## Matching a required density of states near the Fermi level within a set of crystals of the WC type that contain cobalt

Calculations with LDA (VWN) in FLEUR MaX-R8.1 are used to find which of 8 crystals of the WC type that contain cobalt has a density of states near the Fermi level of 1.53 states/eV per atom, within 0.01 states/eV per atom. They are made for one candidate at a time. The geometry of each crystal comes from an earlier relaxation with PBEsol, which is a different method from the one used here.

What we know in advance is the mean atomic mass of each candidate, shown in the table below.

| candidate | mean atomic mass (u) |
|---|---|
| CoAg | 83.40 |
| TaCo | 119.94 |
| CoCu | 61.24 |
| CoRh | 80.92 |
| AlCo | 42.96 |
| CoNi | 58.81 |
| NbCo | 75.92 |
| TiCo | 53.40 |

For crystals of the WC type that contain cobalt, previous results indicate that the mean atomic mass and the density of states near the Fermi level tend to rise together, those with a higher mean atomic mass mostly having a higher density of states near the Fermi level. We use this to pick candidates.

Starting with CoRh, we find a density of states near the Fermi level of 1.42 states/eV per atom.

This is too low, so the next candidate should have a higher mean atomic mass: CoAg, with a mean atomic mass of 83.40 u. It gives 1.32 states/eV per atom.

Contrary to the rule of thumb, CoAg lies further from the target. Evidently the mean atomic mass is not the whole story, and we continue. To bring the value up, we move to a higher mean atomic mass and take TaCo, at 119.94 u. The calculation gives 1.53 states/eV per atom.

Its result lies within the tolerance of the target, so this is the crystal sought, found after three runs.